The aim here is to find the pressure at which Cu7Ag (P-6m2) attains a volume per atom of 12.718 Å³, to within 0.050 Å³. The answer comes from calculations with r2SCAN, run in VASP 6.6.1. Calculations are available only at the following settings: 0, 3, 6, 9 and 12 GPa.

At 0 GPa, the starting point, the calculation returns 13.497 Å³. It is well established that pressure lowers the volume per atom. As the current result was too high, the setting 6 GPa was the sensible next choice, and it returned 12.924 Å³.

On a linear estimate from the last two runs, the target lies near 8.2 GPa. The nearest setting on offer is 9 GPa, with a result of 12.686 Å³. With this result inside the tolerance, the search is complete after three runs.